It was to be determined at which thickness of a hydrogen-capped film with (10-10) faces the minimum direct gap of SiC (wurtzite) comes to 3.084 eV within 0.030 eV. Calculations were performed with CP2K 2026.2 at the PBE level. No runs can be carried out except at 5.4, 8, 10.7 and 13.4 Å.

At 13.4 Å, a value of 2.992 eV was obtained in the first run. A value below the target was obtained in the first run, which used a setting at one end of the range. The search is therefore continued on the one remaining side, with 8 Å. The result is 3.218 eV. As the results at 8 Å and 13.4 Å enclose the target, a run at 10.7 Å was carried out next. The result was 3.070 eV. The target of 3.084 eV is thus met within the tolerance, and the search is ended after three runs.